A search is made among 12 crystals of space group C2/m for a band gap of 1.1 eV, within 0.1 eV. One candidate at a time is calculated, with LDA in GPAW 26.7.0. Structures were relaxed beforehand with r2SCAN+D3(BJ), not with the method used here.

Known in advance for all candidates is the mean atomic mass, given in the following table.

| candidate | mean atomic mass (u) |
|---|---|
| HfSeS | 96.5 |
| MoSeS | 69.0 |
| Ga2In4Se9 | 87.3 |
| Sb2AsSe2 | 95.3 |
| Hf2PtS6 | 82.7 |
| GaInS2 | 62.2 |
| Hf2TiS6 | 66.4 |
| ZrHfSe4 | 97.6 |
| ZnHgSe2 | 106.0 |
| Al2GaTe3 | 84.4 |
| GeAs | 73.8 |
| AlSe | 53.0 |

Earlier results for crystals of space group C2/m show that those with a higher mean atomic mass mostly have a smaller band gap. This was used to guide the choice.

The first candidate is GaInS2, with a band gap of 0.9 eV. To bring the result up, AlSe is calculated next, with a lower mean atomic mass of 53.0 u. It gives 1.1 eV. With this, a crystal matching the target of 1.1 eV is identified. The search ends here.